To find the biaxial strain in the (0001) plane that brings the mean nearest-neighbour distance of MgZn2CdS4 (P3m1) to 2.4021 Å (within 0.0005 Å), a series of CHGNet 0.3.0 calculations was run in the chgnet package. Only the following settings can be checked: -1.5, -0.75, 0, +0.75 and +1.5 %.

First, at −0.75 %: 2.3953 Å.

The value so far is too low. Since stretching a crystal usually moves its atoms apart, the next run moves to 0 %, which gives 2.3962 Å.

The last step went the right way but not far enough, so +0.75 %, further on, is next. It gives 2.3993 Å.

On a linear estimate the target lies at about +1.43 %. Running at the nearest available setting, +1.5 %, yields 2.4022 Å.

That is within tolerance of the target, so the search stops here.